# Worked exercise: finding the biaxial strain in the (0001) plane that gives AlB2PN2 (P3m1) a chosen density

The task is to find the biaxial strain in the (0001) plane that brings the density of AlB2PN2 (P3m1) to 3.090 g/cm³, within 0.008 g/cm³. Each run is a calculation with PBE in SIESTA. Runs are possible only at the settings -1.5, -0.75, 0, +0.75 and +1.5 %.

The first run is at +1.5 %. It gives 2.971 g/cm³. The value so far is too low. We know that stretching a crystal usually lowers its density. This tells us which side to search. The next setting is 0 %, and it gives 3.048 g/cm³. A straight line through the last two runs reaches the target at about −0.82 %. The nearest available setting is −0.75 %. It gives 3.086 g/cm³. The value matches the target within the tolerance. The search is complete after three runs.